### Finding the pressure that gives AuPd5Sn2 (Amm2) a target density

At what pressure does the density of AuPd5Sn2 (Amm2) come to 12.137 g/cm³, within 0.040 g/cm³? To find out, we ran SevenNet-0 calculations in SevenNet at several settings. The settings open to us are 0, 4, 8 and 12 GPa, and no runs are possible in between.

Starting from 0 GPa, the result is 11.787 g/cm³. Our current value is too low. Physics points the way here: pressure raises the density. Following that, we moved to 8 GPa and obtained 12.411 g/cm³. The linear estimate from the last two runs is about 4.5 GPa. The closest setting we can use is 4 GPa, which yields 12.122 g/cm³. That is close enough to the target of 12.137 g/cm³, and no further runs are needed.